**Matching a wanted shear modulus among crystals of space group Pc**

Which of 11 crystals of space group Pc has a shear modulus of 84.6 GPa, within 3.0 GPa? To answer this, the candidates are calculated one at a time with PET-OMat-S in UPET 0.3.1.

Below, the mean nearest-neighbour distance of each candidate is given. All values stem from earlier calculations.

```
candidate,mean nearest-neighbour distance (Å)
La2ZnCu2Sn,2.68
HfWN2O2,2.02
Zn2CdHgTe2Se2,2.58
Zn2SiSnN4,1.87
AlGaInAs3,2.51
In4SbAs3,2.70
ZnCd2WN4,2.01
HfWO4,2.06
Li2AlGaTe4,2.68
AlBSbAs,2.27
TaNbSbAs,2.69
```

Earlier work on crystals of space group Pc gives a rule. A larger mean nearest-neighbour distance mostly means a lower shear modulus. The search follows this rule. AlBSbAs is the first candidate. Its shear modulus is 44.3 GPa. This is too low. So the next candidate should have a smaller mean nearest-neighbour distance. It is Zn2SiSnN4, with a mean nearest-neighbour distance of 1.87 Å. It gives 84.7 GPa. So this crystal meets the target of 84.6 GPa. The search stops.